Finding the biaxial strain in the (0001) plane at which CsPt2Se3 (R-3m) reaches a target band gap

We determine at what biaxial strain in the (0001) plane the band gap of CsPt2Se3 (R-3m) comes to 0.96 eV within a tolerance of 0.01 eV. The calculations are carried out with PBE in ABINIT 10.8.3. The setup permits computations at -0.5, 0, +0.5 and +1 %, and no further settings are included in the series.

We begin at +0.5 %, where the calculation yields 0.99 eV. Because the value is too high and the direction of the change is not yet known, a second calculation is carried out at +1 %, giving 0.96 eV. That is close enough to the target, so the search stops at this point, having taken two runs.